Question: at which biaxial strain in the (100) plane does the volume per atom of Zn3Ni3AuPt (P-4m2) reach 13.533 Å³, within 0.010 Å³? The answer is obtained from PBE calculations in GPAW. Calculations are available only at -1.6, -0.8, 0, +0.8 and +1.6 %.

An initial calculation at 0 % gives 13.401 Å³.

It is known that stretching a crystal usually gives it more volume. As the value so far is too low, the search continued with +1.6 %. The result was 13.534 Å³.

This satisfies the tolerance for the target value 13.533 Å³, and the search ends after two runs.